The aim is to identify which of 14 crystals that contain copper has a shear modulus of 61.8 GPa, to within 2.0 GPa. The shear modulus is calculated with EAM in LAMMPS 22 Jul 2025, one candidate at a time.

The following table lists the volume per atom of the candidates, taken from earlier calculations.

| candidate | volume per atom (Å³) |
|---|---|
| CoCu8 (I4/mmm) | 11.75 |
| FeNi2Cu (P2/m) | 11.32 |
| NiCu6Pt (P-6m2) | 11.66 |
| CoCu (Pmmn) | 11.47 |
| NiCu2Ag (P-3m1) | 13.36 |
| CoNiCu3Pt (P3m1) | 11.92 |
| Co2Cu2Pt (R3m) | 12.09 |
| CoCuAg2 (Ama2) | 14.58 |
| TaCuAgPt (Pmmm) | 15.66 |
| Ni5Cu (Cm) | 11.16 |
| NiCu (P4/mmm) | 11.34 |
| AlCo2Cu (P3m1) | 12.35 |
| Fe2CoCu (Pmmm) | 11.71 |
| CoCu4 (I4/m) | 11.69 |

Among crystals that contain copper, a larger volume per atom has generally been found to accompany a lower shear modulus in earlier results. The selection of candidates is guided accordingly.

1. Starting with CoNiCu3Pt, the calculated shear modulus is 52.1 GPa.
2. Since the result falls short of the target, the next candidate is chosen with a smaller volume per atom. This is Ni5Cu, with a volume per atom of 11.16 Å³, and its calculation yields 72.4 GPa.
3. The straight line defined by the last two results reaches the target at a volume per atom of approximately 11.56 Å³. The next calculation is therefore made for CoCu, whose volume per atom of 11.47 Å³ is closest, and gives 60.7 GPa.

With this result, the crystal sought has been found, the target of 61.8 GPa having been met after three runs.